The task is to find which of 10 crystals of three elements has a band gap of 7.180 eV, within 0.100 eV. We calculate the band gap for one candidate at a time with mBJ in VASP. All structures used here were first relaxed with HSE06.

Before starting, here is the mean atomic mass of every candidate, taken as known.

```json
[
  {"candidate": "BaSnO3 (cubic perovskite)", "mean atomic mass (u)": 61},
  {"candidate": "LiScO2 (R-3m)", "mean atomic mass (u)": 21},
  {"candidate": "YIn3O6 (R3)", "mean atomic mass (u)": 53},
  {"candidate": "SiGe5N8 (Pm)", "mean atomic mass (u)": 36},
  {"candidate": "Ba2SnO4 (I4/mmm)", "mean atomic mass (u)": 65},
  {"candidate": "CdPb4Te5 (C2/m)", "mean atomic mass (u)": 158},
  {"candidate": "ZnSiN2 (Pna2_1)", "mean atomic mass (u)": 30},
  {"candidate": "In2TeS4 (I4/m)", "mean atomic mass (u)": 69},
  {"candidate": "Mg3ZnSe4 (P-43m)", "mean atomic mass (u)": 57},
  {"candidate": "CaHF (half-Heusler)", "mean atomic mass (u)": 20}
]
```

For crystals of three elements, earlier results suggest that the mean atomic mass and the band gap move in opposite directions: a higher mean atomic mass mostly means a smaller band gap. The choice of candidate follows this rule.

1. The first candidate is BaSnO3, and its band gap comes out as 2.307 eV.
2. Since the result is too low, the next candidate should have a lower mean atomic mass. We take CaHF (20 u) and get 7.143 eV.

Its value is close enough to 7.180 eV, which makes it the crystal we wanted. The search took two runs.